# Finding the pressure that gives HgTe (zinc blende) a target density

We want the density of HgTe (zinc blende) to come to 7.82 g/cm³, give or take 0.03 g/cm³, and we look for the pressure that does this. Each run is an r2SCAN calculation in VASP 6.6.1. We can only run the calculation at the following settings: 0, 1, 2 and 4 GPa.

We begin with 0 GPa, which gives 7.66 g/cm³.

The value so far is too low. Since pressure raises the density, the next run uses 1 GPa, which gives 7.84 g/cm³. With 7.84 g/cm³ at 1 GPa, we are within range of 7.82 g/cm³, and the search ends after two runs.